The aim here is to find the shear strain between [110] and [001] at which the minimum direct gap of Ti4PdPt3Sn4 (P-43m) comes to 0.547 eV, within 0.010 eV. Each step is a BLYP calculation run in SIESTA. The geometries used here come from an earlier relaxation with r2SCAN. Calculations are available only at 0, +2.25, +4.5 and +6.75 %, so the answer has to be one of these settings.

Starting at 0 %, we find 0.756 eV. The first run used a setting at the end of the available range, and its result was too high. Only settings on one side therefore remain, and the next to try is +4.5 %, which gives 0.618 eV. A straight line through the last two runs reaches the target at about +6.8 %. The nearest available setting is +6.75 %, which gives 0.542 eV. This lies within the tolerance, so 0.547 eV counts as reached after three runs in total.